# Screening strontium vacancies for a target defect formation energy

Goal: a defect formation energy of 9.23 eV, within 0.30 eV, among 11 strontium vacancies. Method PBEsol, program unnamed, one crystal per run.

Known values of outward shift of the neighbours from previous calculations, per candidate:

| candidate | crystal structure | defect | mean outward shift of neighbours (Å) |
|---|---|---|---|
| SrTiO3 | Amm2 | Sr vacancy, cell of 39 atoms | 0.081 |
| Sr2AlMoO6 | Fm-3m | Sr vacancy, cell of 39 atoms | 0.050 |
| Sr2Fe2Se2OF2 | I4/mmm | Sr vacancy, cell of 35 atoms | 0.234 |
| SrFe2As2 | I4/mmm | Sr vacancy, cell of 24 atoms | 0.005 |
| Ba2SrSi6 | P-1 | Sr vacancy, cell of 35 atoms | −0.022 |
| Sr2Cd5Pt5 | Amm2 | Sr vacancy, cell of 35 atoms | −0.079 |
| SrGeO3 | cubic perovskite | Sr vacancy, cell of 39 atoms | 0.083 |
| Sr3Fe2CuO6 | P4/mmm | Sr vacancy (site 2 of 2), cell of 47 atoms | 0.104 |
| SrCaTi2O6 | I-42m | Sr vacancy, cell of 39 atoms | 0.065 |
| SrCaF4 | P4/mmm | Sr vacancy, cell of 47 atoms | 0.121 |
| SrHfO3 | Pnma | Sr vacancy, cell of 39 atoms | 0.201 |

Previous results for strontium vacancies: larger outward shift of the neighbours, mostly higher defect formation energy. Used to order the candidates.

The first candidate, the Sr vacancy in SrTiO3, gives 8.76 eV. To bring the result up, the Sr vacancy in SrGeO3 is calculated next, with a larger outward shift of the neighbours of 0.083 Å. It gives 8.82 eV. This is too low, so the next candidate has a larger outward shift of the neighbours: the Sr vacancy in Sr3Fe2CuO6, with 0.104 Å. It gives 5.68 eV. Against the heuristic: the Sr vacancy in Sr3Fe2CuO6 is further from the target. Outward shift of the neighbours is not all that counts. Continuing. To bring the result up, the Sr vacancy in SrHfO3 is calculated next, with a larger outward shift of the neighbours of 0.201 Å. It gives 9.07 eV. This crystal fits. No further candidates checked.